Here the task is to pick, out of 12 films with (010) faces that contain arsenic, one whose electron affinity is 3.569 eV, within 0.030 eV. Each candidate is run separately with PBEsol in GPAW. All calculations start from structures already relaxed with r2SCAN.

The table below lists the band gap of each candidate, as known from earlier calculations.

\begin{tabular}{lrrr}
\hline
candidate & crystal structure & film & band gap (eV) \\
\hline
Al2GaAsP2(010) & Imm2 & 3.9 Å & 2.08 \\
GaIn2SbAs2(010) & Cm & 4.3 Å & 1.38 \\
AlIn2Sb2As(010) & Imm2 & 19.8 Å & 0.28 \\
AlIn2As3(010) & Imm2 & 18.9 Å & 0.71 \\
Ga2In2SbAs3(010) & Cm & 4.2 Å & 1.51 \\
Ga6As5P(010) & Cm & 11.9 Å & 0.94 \\
Ga4Sb3As(010) & Cm & 10.6 Å & 0.53 \\
Al2Ga2AsP3(010) & Cm & 3.9 Å & 2.04 \\
Al2InBi2As(010) & Cm & 4.5 Å & 1.30 \\
AlGa3As3P(010) & Cm & 7.9 Å & 1.11 \\
Al2GaSb2As(010) & Imm2 & 6.4 Å & 0.17 \\
Ga3In2As5(010) & Cm & 4.1 Å & 1.62 \\
\hline
\end{tabular}

Among films with (010) faces that contain arsenic, a larger band gap mostly goes with a smaller electron affinity, at least in earlier results. That is a useful guide here.

1. A first run on AlIn2Sb2As(010) yields 4.309 eV.
2. Since the result is above the target, I picked Ga2In2SbAs3(010), with a larger band gap of 1.51 eV, and got 3.540 eV.

Close enough: this is the crystal that was wanted.